The task is to pick out, from 14 crystals that contain molybdenum, one with a Fermi velocity of 6.09 ×10⁵ m/s within 0.20 ×10⁵ m/s. The candidates are calculated singly with PBE+SOC in FLEUR MaX-R8.1. All geometries come from an earlier relaxation with PBEsol. The table gives the known mean atomic mass of each candidate.

```
candidate   structure  mean atomic mass (u)
VMoC2           P-3m1                 42.73
Ti2RuMo        P4/mmm                 73.19
CrMoC2          P-3m1                 42.99
WMoC2           P-3m1                 75.95
AgMo3      Cu3Au type                 98.93
TaMoC2          P-3m1                 75.23
TiMoC2          P-3m1                 41.96
WMo3             P2/m                117.92
HfTiMo2          P2/m                104.56
NbMo2          I4/mmm                 94.94
IrMo             R-3m                144.09
TiMo2       CdI2 type                 79.92
NiMo2        fluorite                 83.53
TaMo3          P4/mmm                117.20
```

We lean on earlier results for crystals that contain molybdenum, in which a higher mean atomic mass mostly goes together with a higher Fermi velocity.

1. Our first calculation, for Ti2RuMo, gives 4.80 ×10⁵ m/s.
2. The value is too low, so we went for AgMo3, which has a higher mean atomic mass of 98.93 u. It gives 6.29 ×10⁵ m/s.

This crystal meets the target of 6.09 ×10⁵ m/s, which completes the search.